Here the task is to find which biaxial strain in the (001) plane gives Mn3Co3Pt2 (P4mm) a net spin moment per atom of 2.013 μB, within 0.003 μB, and rVV10 calculations in VASP 6.6.1 do the work. The starting point is a set of structures relaxed with PBE, a different method from the one behind these results. We're limited here, because the only settings available for a run are -2, -1, 0, +1 and +2 %.

Beginning at 0 %, the result is 1.991 μB.

That's below the target. Since one run can't tell us the direction, we add a run at +2 %, which gives 2.013 μB.

That is close enough, and with two runs made the search is finished.